This search looks for the share of Cl replaced by Br that gives ZrHfCl8 (P2) a formation energy of -1.93 eV/atom, allowing 0.01 eV/atom. All runs are done in VASP 6.6.1 with PBE+D3(BJ). Only the settings 0, 25, 50, 87.5 and 100 % are accessible to the calculations.

Starting point: 25 %, with a result of -1.86 eV/atom.

The result exceeds the target, and one run gives no direction. The second run, at 50 %, yields -1.79 eV/atom.

A straight line through the last two runs reaches the target at about 0 %. The nearest available setting is 0 %, which gives -1.93 eV/atom.

This meets the target of -1.93 eV/atom within the tolerance, and the search is complete after three runs.